Calculations with PBE, carried out in FLEUR MaX-R8.1, are used to find the pressure at which BeS (wurtzite) has a band gap of 3.04 eV, to within 0.03 eV. At settings other than 0, 5, 10 and 20 GPa, no runs could be done.

Starting at 0 GPa, one obtains 3.71 eV. Since the search began at an end of the range and the result there is too high, only one side of the range is left to examine. The calculation at 10 GPa gives 3.35 eV. A linear estimate from the last two results places the target near 18.6 GPa. The run is made at 20 GPa, the closest available setting, and yields 3.03 eV. With this value the tolerance is met, and the search is complete.